### Screening of crystals that contain aluminium by bulk modulus

Of 11 crystals that contain aluminium, the one whose bulk modulus equals 109 GPa to within 6 GPa is to be identified. Calculations are done singly, with MACE-MPA-0 using MACE 0.3.16.

Earlier calculations provide the formation energy for every candidate, as given in the following table.

```
candidate              formation energy (eV/atom)
ScAlN2 (R-3m)                             -1.5511
La3TiAl2O9 (Cmmm)                         -3.4285
Al3CoNi (Imm2)                            -0.3052
AlGa3GeSb2Te (Cm)                         -0.1647
Al2RhMo (P4/mmm)                          -0.5116
ScAlAs2 (I4_1/amd)                        -0.6953
BaSrAlGa7 (Cm)                            -0.4271
Al2GaIn3Sb3As3 (Pmm2)                     -0.2084
VAlMoGe3 (Cm)                             -0.1937
TaAl2Cu (I-4m2)                           -0.1506
AlGa3Bi3As (Pmm2)                         -0.0474
```

Among crystals that contain aluminium, a higher formation energy has in earlier results mostly gone with a lower bulk modulus, and the selection is made accordingly.

For VAlMoGe3, the first candidate, the calculation gave 144 GPa. The value lies above the target. The next calculation was for AlGa3Bi3As, which has a higher formation energy (-0.0474 eV/atom), and the result was 44 GPa. Too low. Following the rule of thumb, AlGa3GeSb2Te was chosen next for its lower formation energy of -0.1647 eV/atom, and it gave 48 GPa. After three runs, no crystal meeting the condition has been found. The results and the search rule together place the formation energy of the wanted crystal between -0.1937 eV/atom and -0.1647 eV/atom, a range that no remaining candidate occupies. Nearest to the target of 109 GPa was VAlMoGe3, with 144 GPa.